Which of 10 crystals of space group R3m that contain arsenic has a bulk modulus of 50.71 GPa, within 3.00 GPa? We answer this one candidate at a time. Each calculation uses PBE in VASP.

From earlier calculations we have the following formation energies.

| candidate | formation energy (eV/atom) |
|---|---|
| Sb5As3 | 0.01 |
| Al5As4P | -0.51 |
| Al4SbAsP2 | -0.42 |
| Al2In3SbAs4 | -0.25 |
| Al4Sb2AsP | -0.30 |
| Al3Ga2AsP4 | -0.51 |
| In4SbAsP2 | -0.17 |
| B4SbAsP2 | -0.01 |
| Zr2Co2SbAs | -0.80 |
| Ga4SbAsP2 | -0.28 |

Among crystals of space group R3m that contain arsenic, a higher formation energy mostly goes with a lower bulk modulus. Earlier results show this. We use it to pick the next candidate.

Zr2Co2SbAs is calculated first. Its bulk modulus is 142.32 GPa. This is too high. So a crystal with a higher formation energy comes next. That is In4SbAsP2, with a formation energy of -0.17 eV/atom. It gives 48.56 GPa. The result meets 50.71 GPa. So this crystal is the answer.